Effect of biaxial strain in the (100) plane on the band gap of RbLaSn2O6 (P4/mmm)

We want the biaxial strain in the (100) plane at which RbLaSn2O6 (P4/mmm) has a band gap of 1.451 eV, to within 0.020 eV. The runs below use PBEsol in GPAW 26.7.0. Keep in mind that the calculations are available at -0.75, 0, +0.75 and +1.5 % and at no other settings.

At 0 %, the result is 1.340 eV. The value is below the target. With only one point we cannot tell the direction, so we try +0.75 %, which gives 1.216 eV. From a linear estimate through the last two points, the target should be reached at roughly −0.67 %. Running at the nearest setting, −0.75 %, gives 1.458 eV. That result is close enough to the target, and the search ends.